This search fixes the pressure for which BaZr2PbO6 (Amm2) reaches a lattice parameter c of 5.9338 Å, give or take 0.0080 Å. Calculations: r2SCAN, VASP. The only settings we can calculate are 0, 3, 6, 9 and 12 GPa.

The run at 0 GPa gives 5.9813 Å. So far the value is too high, and pressure usually shortens the lattice parameters. This points to 6 GPa as the next setting. It gives 5.8968 Å. Drawing a straight line through the last two points puts the target near 3.4 GPa. At 3 GPa, the nearest option, we obtain 5.9366 Å. The result falls within the tolerance, and the search ends.